Our aim is a density of 6.13 g/cm³ for AlGaIn2O6 (Cm), within 0.01 g/cm³, by choosing the biaxial strain in the (001) plane. We find the right setting through PBEsol calculations done with VASP. For this question, results are available only for -3, -2, -1 and 0 %.

A first run at 0 % gives a value of 6.04 g/cm³.

We know that stretching a crystal usually lowers its density. With the current value too low, this points to −1 % as the next setting, and the run there gives 6.13 g/cm³.

That lies close enough to the target of 6.13 g/cm³, and the search is complete after two runs.